## SnO2 (rutile): finding the thickness of a film with (001) faces that gives the wanted mean nearest-neighbour distance

This entry records a search over thickness of a film with (001) faces for SnO2 (rutile). The target is a mean nearest-neighbour distance of 1.990 Å, within 0.002 Å, and each run is a PBEsol calculation in VASP 6.6.1. The available runs cover 4.8, 6.4, 8 and 9.6 Å and nothing in between.

Starting at 9.6 Å, I obtain 2.010 Å. My first run used a setting at one end of the available range, and the value came out too high. That left only the settings on one side. I ran 8 Å next, and it gave 2.009 Å. Right direction, but not far enough. At 6.4 Å the result is 1.990 Å. This result meets the target within the tolerance, and three runs were enough.